This page records a search for the biaxial strain in the (001) plane at which the maximum instantaneous d-shell moment of CrRh3 (Cu3Au type) comes to 2.719 μB, with a tolerance of 0.010 μB. All runs use PBEsol+DMFT in w2dynamics. The crystal structures were relaxed beforehand with PBEsol. The DMFT results are for the paramagnetic state at 600 K. The runs are restricted to -2, -1, 0, +1 and +2 %. No other settings can be used.

At 0 %, the first value obtained is 2.623 μB.

Too low, then, and with one run there is no telling which direction helps. A run at -1 % follows and yields 2.562 μB.

A straight line through the last two runs reaches the target at about +1.6 %. The nearest available setting is +2 %, which gives 2.716 μB.

This meets the target of 2.719 μB within the tolerance, so no further runs are needed.